Searching bismuth-doped crystals for a given change in volume per atom

The question: which of 11 bismuth-doped crystals has a change in volume per atom of 1.87 %, within 0.06 %? We calculate the change in volume per atom with PET-OMat-S in UPET 0.3.1, one candidate at a time. For reference, these are the distances to the site's neighbours of the candidates from earlier calculations.

```
candidate   crystal structure                      defect  mean distance to neighbours (Å)
Si4Ge                    Imm2  Bi-doped, cell of 30 atoms                           2.6727
Si3N4                   I-43d  Bi-doped, cell of 28 atoms                           2.1755
Zn3Al2Se6                  R3  Bi-doped, cell of 44 atoms                           2.6385
Sr2As                  I4/mmm  Bi-doped, cell of 30 atoms                           3.5135
Hf2TiNbN4                P2/m  Bi-doped, cell of 32 atoms                           2.3663
Ta3Nb5N8                   Pm  Bi-doped, cell of 32 atoms                           2.4057
FeNi3              Cu3Au type  Bi-doped, cell of 32 atoms                           2.6433
ZrMn2SnO6                  R3  Bi-doped, cell of 40 atoms                           2.3312
MgCu3Se2S2               P3m1  Bi-doped, cell of 32 atoms                           2.6742
Hf2SiC                 Pmn2_1  Bi-doped, cell of 32 atoms                           3.0280
HfSn3O8                  Cmmm  Bi-doped, cell of 24 atoms                           2.2330
```

For bismuth-doped crystals, earlier results suggest a simple rule: a larger distance to the site's neighbours mostly means a smaller change in volume per atom. We follow it here.

1. Starting with Bi-doped Zn3Al2Se6, we get 2.42 %.
2. The value is too high. Going to a larger distance to the site's neighbours, the next candidate is Bi-doped MgCu3Se2S2 at 2.6742 Å, giving 2.10 %.
3. That is too high, so next we take a crystal with a larger distance to the site's neighbours: Bi-doped Hf2SiC, whose distance to the site's neighbours is 3.0280 Å. It gives 2.89 %.
4. For Bi-doped Hf2SiC, the value went the wrong way despite the rule of thumb. Clearly the distance to the site's neighbours does not decide everything, and the search continues. Since the result is above the target, we pick Bi-doped Sr2As, with a larger distance to the site's neighbours of 3.5135 Å. Result: 1.89 %.

So this is the crystal we wanted, and the search ends here.